The question is at which biaxial strain in the (001) plane the c-axis product of resistivity and mean free path of IrO2 (rutile) reaches 16.685 ×10⁻¹⁶ Ω m², within 0.100 ×10⁻¹⁶ Ω m². I answered it with calculations using PBEsol in VASP 6.6.1. As for the grid, it covers -2.4, -1.2, 0, +1.2 and +2.4 % and nothing in between, since no other settings could be run.

The first run, at 0 %, gives 15.443 ×10⁻¹⁶ Ω m². That is too low, and one run doesn't show which way to go, so the second run is at +1.2 %. It gives 16.064 ×10⁻¹⁶ Ω m².

From a linear estimate through the last two runs, the target should be near +2.4 %. The closest available setting, +2.4 %, gives 16.695 ×10⁻¹⁶ Ω m². That is within tolerance of the target, so the search stops here.